Which of 12 crystals that contain oxygen has a volume per atom of 16.5 Å³, within 0.3 Å³? Candidates were calculated one at a time with PBEsol in the unnamed plane-wave code. Known values of the mean atomic mass for the candidates were as follows:

```
candidate	structure	mean atomic mass (u)
Cu5As2O10	P-1	36.9
MnCO3	R-3c	23.0
Ni3SeO6	R3	35.1
BaCaTi2O6	P4/mmm	36.9
LiNb2O5	Cmmm	34.1
SiGeO4	P6_3	27.5
MgAlGaO4	Imma	26.4
ScAlO3	Pnma	24.0
Sr2NbSbO6	Pmm2	48.6
KSrNb2O6	P4/mmm	40.9
LiGaO2	Pna2_1	27.2
LiNbO3	R-3c	29.6
```

Earlier results for crystals that contain oxygen showed that those with a higher mean atomic mass mostly had a larger volume per atom. This guided the choice of candidates. The search began with LiGaO2, which gave 10.8 Å³. Too low, so the search moved to a higher mean atomic mass, choosing Sr2NbSbO6 at 48.6 u. It gave 16.7 Å³. This one fell within the tolerance and was taken as the result of the search for 16.5 Å³.